The question was at which pressure the change in volume per atom of Ba2NbBiO6 (P4/mmm) reached −1.8 %, within 0.2 %. We answered it with PBEsol calculations in the unnamed plane-wave code. The answer had to come from runs at 2.5, 5, 7.5 and 10 GPa. Those were the only settings allowed.

A first run at 7.5 GPa came out at −5.2 %. That was too low. One run did not show which way to go, so we tried 5 GPa. It gave −3.6 %. A linear estimate put the target at about 2.2 GPa. The next run used 2.5 GPa, the nearest setting. Result: −1.9 %. The result was close enough to the target of −1.8 %. The search ended after three runs.